Using rigid-ion Morse in LAMMPS, we search for the biaxial strain in the (001) plane at which the strain normal to the plane of Si2GeO6 (C222) equals −1.87 % within 0.30 %. The available runs cover -2, -1, +1 and +2 %, and no other settings.

The calculation at +1 % comes out at −1.25 %.

So far the value is too high. Since a crystal that is stretched in a plane usually gets thinner across it, the next run uses +2 %, which gives −2.53 %.

Between +1 % and +2 % there is no other setting to try, and the target of −1.87 % falls between their results. Neither result is within the tolerance. We report +1 % as the closest, with −1.25 %, and note that a straight line between the two results crosses −1.87 % at about +1.5 %.